The aim is to find, among 10 crystals that contain germanium, a crystal whose formation energy is 0.250 eV/atom to within 0.020 eV/atom. The formation energy was computed with PBE in VASP 6.6.1, one candidate at a time.

Earlier calculations give the volume per atom of every candidate. These values are collected in the table below.

| candidate | structure | volume per atom (Å³) |
|---|---|---|
| GeSnPb14 | P-42m | 42.05 |
| NiPd2RuGe2 | P-4m2 | 14.77 |
| Si14GeSn | P-42m | 21.42 |
| ScFe2Ge2 | Pbcm | 14.39 |
| NiGe3P3 | P2_1 | 17.67 |
| Ni3GeB | I4/mcm | 11.16 |
| Ni3IrSi3Ge | Pm | 13.24 |
| Mn6NiGe4 | R-3m | 13.46 |
| Ge2Se3S | C2 | 28.57 |
| SiGeCO6 | P2 | 12.50 |

Earlier results for crystals that contain germanium show that those with a larger volume per atom mostly have a higher formation energy. We use this to guide the choice of candidates. The search begins with NiGe3P3. Its formation energy is −0.135 eV/atom. The value lies below the target. A crystal with a larger volume per atom is therefore next: Si14GeSn, whose volume per atom is 21.42 Å³. It gives 0.043 eV/atom. From the last two results, a straight line suggests a volume per atom of about 25.78 Å³. The nearest candidate still available is Ge2Se3S, with 28.57 Å³, and its result is −0.268 eV/atom. With Ge2Se3S, the result went the wrong way, which means the volume per atom is not all that counts. We nevertheless continue the search. Since the result is too low, we moved to a larger volume per atom and calculated GeSnPb14 (42.05 Å³), obtaining 0.244 eV/atom. This crystal satisfies the target of 0.250 eV/atom, which ends the search.